# Adjustment of pressure to reach the required density of SiGeSn2 (P3m1)

The objective was a density of 5.13 g/cm³ (tolerance 0.02 g/cm³) for SiGeSn2 (P3m1), adjusted through the pressure. Runs were done in tblite with GFN1-xTB. Runs were possible only at 0, 1.5, 3 and 4.5 GPa.

The first run, at 0 GPa, gave 5.02 g/cm³.

The last result was too low. The next setting, 1.5 GPa, was chosen on the side indicated by the fact that pressure raises the density. It gave 5.13 g/cm³. This was within the tolerance, and the search ended after two runs.